### Search among point defects in crystals that contain silicon for a target substitution energy

Among 13 point defects in crystals that contain silicon, we looked for a substitution energy of 0.89 eV to within 0.20 eV, calculating one candidate at a time with PBEsol in Quantum ESPRESSO. Values of change in volume per atom for all candidates were available from earlier calculations:

| candidate | crystal structure | defect | change in volume (%) |
|---|---|---|---|
| CoSi2 | fluorite | Mn-doped, cell of 24 atoms | 1.067 |
| Co3IrSi4 | R3 | Pt-doped, cell of 32 atoms | 0.378 |
| BaSi2 | P6/mmm | Sr-doped, cell of 36 atoms | -0.654 |
| Si4SnC5 | P3m1 | B-doped, cell of 30 atoms | -2.318 |
| SrAlSi | P-6m2 | Ga-doped, cell of 24 atoms | -0.449 |
| RuSi | P2_13 | P-doped, cell of 32 atoms | 0.141 |
| SiPbC2 | P3m1 | Al-doped, cell of 48 atoms | 0.178 |
| WSi2 | I4/mmm | Ge-doped, cell of 27 atoms | 0.649 |
| Cu2HgSiTe4 | I-42m | Al-doped, cell of 32 atoms | 0.703 |
| Si2N2O | Cmc2_1 | C-doped, cell of 30 atoms | 1.437 |
| Ni2SiO4 | spinel | Ge-doped, cell of 28 atoms | 1.712 |
| Si3N4 | P31c | Sb-doped, cell of 28 atoms | 4.780 |
| Si3Ge2C | P3m1 | Sn-doped, cell of 24 atoms | 2.354 |

Earlier results had shown that, for point defects in crystals that contain silicon, the change in volume per atom and substitution energy mostly rise together, a larger change in volume per atom going with a higher substitution energy. This informed the choice.

For P-doped RuSi, the first candidate, the result was 0.51 eV.

Too low. The next candidate, Pt-doped Co3IrSi4, had a larger change in volume per atom of 0.378 % and came out at 0.46 eV.

The result for Pt-doped Co3IrSi4 moved away from the target, against the rule of thumb, so the change in volume per atom was not all that counted. The search went on. Since the result was too low, we chose Ge-doped WSi2, with a larger change in volume per atom (0.649 %). Its result was 0.76 eV.

This crystal met 0.89 eV, which ended the search after three runs.